Target: a volume per atom of 11.924 Å³ (tolerance 0.030 Å³) for AlCo (Cm), to be reached by adjusting the biaxial strain in the (010) plane. Method PBEsol, code GPAW. The available settings are -2, -1, 0, +1 and +2 %, and runs at any other setting are not possible.

A first calculation at 0 % yields 11.798 Å³. Value too low. The correction follows from the fact that stretching a crystal usually gives it more volume, so +2 % is run next and gives 12.095 Å³.

The last two results, joined by a straight line, reach the target at about +0.8 %. At +1 %, the nearest available setting, the result is 11.942 Å³. This matches the target within tolerance. Three runs in total.